The aim here is to find the share of Al replaced by Si at which Al2Cu2Rh (R3m) has a lattice parameter c of 30.486 Å, to within 0.020 Å. The runs were done with PBEsol in VASP 6.6.1. Bear in mind that we can only look at 0, 7.14, 12.5 and 25 %, since those are the settings for which runs can be done here.

A first calculation at 25 % yields 30.029 Å. The first run sat at one end of the available settings and its value came out too low. That leaves only the settings on one side, so the next run uses 12.5 %, which gives 30.266 Å. A straight-line estimate through the last two runs lands at about 0.9 %. Since 0 % is the nearest available setting, that was run next, giving 30.480 Å. This is within the tolerance of the target, so the search stops here after three runs.